The target is a minimum direct gap of 1.410 eV for MgSnO2 (P4mm), within 0.030 eV. I varied the pressure and calculated each setting with PBE+D3(BJ) in VASP. The runs are limited to 0, 2, 4 and 8 GPa.

I started at 0 GPa. That gives 1.928 eV.
My first run sat at the very end of the available settings. Its value came out too high. So the search can only move in one direction. I ran 4 GPa next. The result is 1.635 eV.
The linear estimate from the last two runs is about 7.1 GPa. I used 8 GPa, the closest setting, and got 1.416 eV.
That is within the tolerance, so the search stops here.